Finding a crystal with the wanted transverse speed of sound among crystals of three elements

Among 12 crystals of three elements, we look for one with a transverse speed of sound of 4.280 km/s, to within 0.090 km/s. Each candidate is calculated in turn, with PBE in Quantum ESPRESSO 7.5.

The table lists the mean nearest-neighbour distance of each candidate, as known from earlier calculations.

```
candidate         structure  mean nearest-neighbour distance (Å)
BePdF6                  R-3                               1.7928
NbFeSb         half-Heusler                               2.5813
GaInP2                 P3m1                               2.4369
ZrHf3N4               Pm-3m                               2.2791
TiGeO4                 Cmmm                               1.9286
Sc2GaN3               P-3m1                               2.2066
Li4HCl3               Pm-3m                               2.5002
LiIn2Rh             Heusler                               2.8224
MgZn3Se4              P-43m                               2.5005
CsSrF3     cubic perovskite                               2.6099
ScAlP2                 P3m1                               2.4296
La4P3S                Pm-3m                               3.0036
```

Among crystals of three elements, a larger mean nearest-neighbour distance mostly goes with a lower transverse speed of sound, according to earlier results. That helps us pick the next candidate. The first candidate, Li4HCl3, comes out at 3.503 km/s. Since the result is below the target, we pick Sc2GaN3, with a smaller mean nearest-neighbour distance of 2.2066 Å. Result: 4.507 km/s. Going by a straight line through the last two points, a mean nearest-neighbour distance of about 2.2730 Å should hit the target. The nearest candidate left is ZrHf3N4 (2.2791 Å), giving 3.585 km/s. Let's close this search. Our rule and the runs so far tell us the right crystal should sit between 2.2066 Å and 2.2791 Å in mean nearest-neighbour distance. There is no remaining candidate in that interval. Of everything we computed, Sc2GaN3 came closest, with 4.507 km/s.